Matching a wanted maximum zone-centre phonon frequency without LO shift within crystals of space group I4/mcm

We seek a crystal among 14 crystals of space group I4/mcm with a maximum zone-centre phonon frequency without LO shift of 639.2 cm⁻¹, within 20.0 cm⁻¹. The maximum zone-centre phonon frequency without LO shift is computed for one candidate at a time. The calculations use r2SCAN in the unnamed plane-wave code.

Each candidate's mean nearest-neighbour distance was calculated before. The values are listed here.

| candidate | mean nearest-neighbour distance (Å) |
|---|---|
| YAlO3 | 1.96 |
| Th2Tl | 3.25 |
| Th2Ag | 3.12 |
| Th2Cu | 3.01 |
| Ta2Si | 2.59 |
| Mn2B | 2.11 |
| Na2Zn | 2.93 |
| Mn2C | 2.17 |
| Th2Ga | 3.10 |
| Th2Ge | 3.13 |
| Th2Sn | 3.26 |
| Th2Si | 3.09 |
| CuAg2 | 2.58 |
| RbInS2 | 2.73 |

For crystals of space group I4/mcm, mean nearest-neighbour distances and maximum zone-centre phonon frequencies without LO shift mostly move in opposite directions in earlier results. So a larger mean nearest-neighbour distance points to a lower maximum zone-centre phonon frequency without LO shift. The choice follows this rule.

The first calculation is for Th2Ga. It yields 157.8 cm⁻¹. The result lies below the target. So we move to a smaller mean nearest-neighbour distance. Mn2B, with 2.11 Å, gives 637.4 cm⁻¹. This crystal meets the target of 639.2 cm⁻¹. The search stops here.